The pressure that gives CaTi2PbO6 (P4mm) a chosen electronic permittivity

At which pressure does the electronic permittivity of CaTi2PbO6 (P4mm) reach 6.67? A deviation of 0.05 is allowed. The runs use PBE in VASP. The settings at which a calculation may be performed are restricted to 0, 2.5, 5, 7.5 and 10 GPa.

The first result is 6.22. It comes from the run at 2.5 GPa.

The value is below the target. The direction is not yet known. A second run at 7.5 GPa gives 6.70. The target is met within the tolerance. That ends the search after two runs.